Finding the biaxial strain in the (0001) plane at which Ga3In4As5P2 (R3m) reaches a wanted volume per atom

This search targets a volume per atom of 25.9 Å³ (within 0.1 Å³) for Ga3In4As5P2 (R3m), varying the biaxial strain in the (0001) plane. All runs use MACE-MPA-0 in MACE 0.3.16. Runs can be performed at -2.4, -1.2, 0, +1.2 and +2.4 %, but not at any intermediate setting.

At -2.4 %, the first result is 25.5 Å³. Because stretching a crystal usually gives it more volume, a value that is too low points toward 0 %. That run gives 26.4 Å³.

A straight line through the last two runs reaches the target at about -1.3 %. The nearest available setting, -1.2 %, gives 26.0 Å³. With 26.0 Å³ at -1.2 %, the target of 25.9 Å³ is reached. In all, three runs were needed.